We look among 15 crystals that contain ruthenium for a volume per atom of 11.882 Å³ within 0.400 Å³, calculating one candidate after another with WC in SIESTA.

Already available for all candidates is the mean atomic mass:

| candidate | mean atomic mass (u) |
|---|---|
| RuTe2 (Pa-3) | 118.8 |
| Al3GaRu2 (C2) | 58.8 |
| Ru5Mo (P-3m1) | 100.2 |
| Cu2Ru (antifluorite) | 76.1 |
| Ca2LiRuO6 (I4/m) | 28.4 |
| NiRuGe2 (P4/mmm) | 76.3 |
| TiRu (CsCl type) | 74.5 |
| AlCu2Ru (F-43m) | 63.8 |
| FeRuS4 (P2/m) | 47.5 |
| FeRuTe4 (P2/m) | 111.2 |
| RuBiO3 (R3c) | 71.6 |
| RhRu5 (P-3m1) | 101.4 |
| RuPbO3 (R3m) | 71.3 |
| Ti2Al2Ni2CuRu (P4mm) | 54.0 |
| SrRuO3 (cubic perovskite) | 47.3 |

Earlier results for crystals that contain ruthenium show that those with a higher mean atomic mass mostly have a larger volume per atom. This guides the choice.

The first run, for RuPbO3, gives 12.361 Å³. Too high, hence AlCu2Ru, with mean atomic mass 63.8 u, which is lower. It gives 12.565 Å³. The result for AlCu2Ru moved away from the target, against the rule of thumb, so mean atomic mass is not all that counts. The search continues. To come down, the search turns to a lower mean atomic mass: Al3GaRu2 (mean atomic mass 58.8 u) yields 13.884 Å³. Al3GaRu2 contradicts the rule of thumb, moving away from the target. The mean atomic mass is not all that counts, and the search goes on. To come down, the search turns to a lower mean atomic mass: SrRuO3 (mean atomic mass 47.3 u) yields 12.081 Å³. This crystal is therefore the answer, found after four runs.